Which of 12 crystals that contain rhodium has a transverse speed of sound of 3.07 km/s, to within 0.05 km/s? We calculate the transverse speed of sound for one candidate at a time, using PET-OMat-S in UPET 0.3.1.

Earlier calculations provide the following values of the volume per atom for the candidates.

```
candidate    structure  volume per atom (Å³)
CoNi2RhRu           Cm                 12.07
Al5CoNi2Rh2       C2/m                 12.65
Ti3Rh2Mo        P4/mmm                 15.23
Al3NiRhIr         P4mm                 13.11
NiAgRh2         I4/mmm                 14.21
CoNiRhRu            Pc                 12.60
LaYRh2As2         Pmm2                 21.32
Al5RhWMo        P4/mmm                 15.11
AlCuRh            P3m1                 13.73
CoRhRu            Imm2                 12.83
Ga2RhRu         P4/mmm                 13.91
Al6NiRh2Ru3       Cmmm                 13.34
```

Among crystals that contain rhodium, a larger volume per atom has mostly gone with a lower transverse speed of sound in earlier results, and this helps us decide what to try next.

We start with NiAgRh2, whose transverse speed of sound comes out as 2.37 km/s.

That is too low, so we pick a crystal with a smaller volume per atom: CoNi2RhRu, whose volume per atom is 12.07 Å³. It gives 3.14 km/s.

A straight line through the last two results puts the target at a volume per atom of about 12.26 Å³. Of the crystals left, CoNiRhRu comes nearest, with 12.60 Å³, and it gives 3.15 km/s.

The result for CoNiRhRu has moved away from the target, against the rule of thumb, so volume per atom is not all that counts. We carry on with the search. We are above the target, so we go to Al3NiRhIr, whose volume per atom is larger at 13.11 Å³. This gives 3.06 km/s.

This is within the tolerance, so this crystal is the one we were looking for.